### Matching a wanted work function across films with (111) faces

Which of 9 films with (111) faces has a work function of 5.502 eV, within 0.060 eV? We calculate the work function for one candidate at a time, with r2SCAN in the unnamed code. Here is the mean nearest-neighbour distance of each candidate, as known from earlier calculations.

| candidate | crystal structure | film | mean nearest-neighbour distance (Å) |
|---|---|---|---|
| Al3In2(111) | – | 12 Å, In at the surface | 2.8339 |
| In(111) | bcc | 4.3 Å | 3.2665 |
| ThTl3(111) | Cu3Au type | 8.2 Å | 3.2777 |
| Zn2Co3Pt15(111) | – | 11 Å, Zn at the surface | 2.6890 |
| Pd(111) | fcc | 15.9 Å | 2.7604 |
| Ac3La(111) | Cu3Au type | 6.3 Å | 3.6629 |
| Ir(111) | fcc | 8.8 Å | 2.6831 |
| TiPt3(111) | Cu3Au type | 6.8 Å | 2.7019 |
| Al(111) | fcc | 7.0 Å | 2.8168 |

For films with (111) faces, earlier results link the two properties: when the mean nearest-neighbour distance is larger, the work function is mostly smaller. We choose candidates with this in mind. The search begins with Ac3La(111), at a work function of 3.112 eV. The value falls short. We choose TiPt3(111), whose mean nearest-neighbour distance of 2.7019 Å is smaller. The calculation yields 5.230 eV. Below the target. Next comes Ir(111), with a smaller mean nearest-neighbour distance of 2.6831 Å. It gives 5.528 eV. This crystal fits the target of 5.502 eV. We end the search here.